Controlling the mean nearest-neighbour distance of AuBr (P4_2/ncm) by biaxial strain in the (001) plane

The question is at which biaxial strain in the (001) plane the mean nearest-neighbour distance of AuBr (P4_2/ncm) reaches 2.4989 Å, within 0.0006 Å. Calculations with SevenNet-0+D3(BJ) in SevenNet answer it. Calculations are available only at -1.6, -0.8, 0, +0.8 and +1.6 %, so the answer must be chosen from these settings.

In the first run, at +1.6 %, the value obtained is 2.4862 Å. The opening run, at the outermost setting, returned a value that is too low. The remaining candidates all lie on one side of it, so +0.8 % follows, with a result of 2.4892 Å. A linear estimate places the target at about -1.79 %. At -1.6 %, the nearest available setting, the result is 2.4990 Å. The result is within the tolerance, which ends the search after three runs.